We look for the share of Hg replaced by Mg at which the lattice parameter a of CdHgTeS (P3m1) reaches 4.3251 Å within 0.0040 Å, and answer this with PET-OMat-S+D3(BJ) calculations in UPET 0.3.1. The available settings are 0, 16.7, 50, 83.3 and 100 %, and no others.

The search begins at 83.3 %, where the result is 4.3342 Å. The value is too high. With only one run we cannot tell the direction, so we try 100 % as well and obtain 4.3228 Å. The value falls within the tolerance, and the search concludes here. The runs, interpolated, give about 96.6 % for exactly 4.3251 Å.